**Finding the strain along [001] under uniaxial stress that gives PbTiO3 (I4/m) a chosen minimum direct gap**

The target is a minimum direct gap of 2.71 eV for PbTiO3 (I4/m), with a tolerance of 0.02 eV. Runs with r2SCAN in GPAW 26.7.0 are made at different values of the strain along [001] under uniaxial stress until it is met. Calculations are available only at -3.6, -2.4, -1.2 and 0 %.

The search begins at 0 %, which yields 2.60 eV. The opening run, at an outermost setting, returned a value below the target. All remaining candidates lie on one side of it. The search continues with −2.4 %, which gives 2.74 eV. The target is enclosed by the runs at −2.4 % and 0 %. The setting −1.2 % lies between these and is tried next. It yields 2.66 eV. The neighbouring settings −2.4 % and −1.2 % bracket the target of 2.71 eV. Neither result lies within the tolerance. The closer of the two is −2.4 %, with 2.74 eV. A straight line between the two results reaches the target at about −1.9 %.